For Si2Ge3Sn (P3m1), I want to know at which pressure the lattice parameter a equals 4.0856 Å to within 0.0030 Å. I run CP2K 2026.2 with PBE at a series of settings to find out. For this question I am limited to the settings 0, 1, 2 and 3 GPa, and I cannot place runs between them.

At 3 GPa I get 4.0467 Å. The value so far was too low. Since pressure usually shortens the lattice parameters, I moved to 1 GPa, on the side this points to, and obtained 4.0869 Å.

This meets the target within the tolerance, so I concluded the search after two runs. From interpolation between the runs, I put the exact point for 4.0856 Å at about 1.06 GPa.